Goal: find, among 11 crystals of space group P-4m2, a crystal whose elastic constant C13 is within 3.0 GPa of 76.1 GPa. The elastic constant C13 of each candidate is calculated separately with LDA in SIESTA.

The table below lists the mean nearest-neighbour distance of every candidate, taken from earlier calculations.

<table>
<tr><th>candidate</th><th>mean nearest-neighbour distance (Å)</th></tr>
<tr><td>YGaN2</td><td>2.055</td></tr>
<tr><td>AlInAs2</td><td>2.502</td></tr>
<tr><td>InBP2</td><td>2.160</td></tr>
<tr><td>Mg2PbP2</td><td>2.689</td></tr>
<tr><td>GaBP2</td><td>2.098</td></tr>
<tr><td>Pd2NCl</td><td>2.099</td></tr>
<tr><td>MgCdSe2</td><td>2.573</td></tr>
<tr><td>Al2AsP</td><td>2.388</td></tr>
<tr><td>Ni2NCl</td><td>1.940</td></tr>
<tr><td>B2PN</td><td>1.719</td></tr>
<tr><td>In2BiP</td><td>2.661</td></tr>
</table>

Within crystals of space group P-4m2, earlier results link a larger mean nearest-neighbour distance to a lower elastic constant C13 in most cases. Candidates are chosen with this in mind. We start with In2BiP: 40.5 GPa. The result falls short of the target. Moving to a smaller mean nearest-neighbour distance, we take Al2AsP (2.388 Å), which gives 60.0 GPa. From a straight line through the last two points, the target lies at a mean nearest-neighbour distance of about 2.163 Å, so InBP2, the nearest remaining candidate at 2.160 Å, is next and gives 74.5 GPa. With this result the crystal in question is found, after three runs.